For MgZnSeS (P3m1), the goal is a transverse speed of sound of 1.974 km/s, with a tolerance of 0.020 km/s. The setting to vary is the share of Zn replaced by Cd, and each run is a PBEsol calculation in the unnamed plane-wave code. The available runs cover 0, 33.3, 66.7 and 100 % and nothing in between.

The search opens at 66.7 %, where the result is 2.106 km/s. To see which way the value moves after a first result that is too high, we add a run at 33.3 % and obtain 2.239 km/s.

A straight line through the last two runs reaches the target at about 100 %. The nearest available setting is 100 %, which gives 1.975 km/s. The value meets the target of 1.974 km/s within the tolerance. The search is complete after three runs.